This search looks for the biaxial strain in the (010) plane that brings the band gap of SrCaTi2O6 (Cmcm) to 2.295 eV, to within 0.009 eV, using PBEsol in Quantum ESPRESSO. Because runs can only be performed at -2.25, -1.5, -0.75 and 0 %, the question comes down to choosing among these settings.

At -0.75 %, the opening run comes out at 2.162 eV. That is too low, but a single run does not reveal which way to go, so a second run follows at 0 %. It gives 2.109 eV. A linear estimate from the last two runs points to roughly -2.63 %, so the next run uses the nearest available setting, -2.25 %, and yields 2.294 eV. With that, the target of 2.295 eV is met within the tolerance, and three runs turned out to be enough.